The aim was an ionisation energy of 4.55 eV for SnS (single layer), within 0.01 eV, by adjusting the biaxial strain in its plane. All runs were PBEsol calculations in PySCF. Bear in mind that the only settings available for runs are -0.75, 0, +0.75 and +1.5 %.

At 0 %, the starting point, the result was 4.42 eV. Too low, then, though from one point there's no telling which way to go. I therefore did a second run at +0.75 %, which came out at 4.48 eV. Drawing a straight line through the last two results gives about +1.62 % for the target. The closest setting I could use was +1.5 %, and there the result was 4.55 eV. That falls within the tolerance, so no further runs were needed.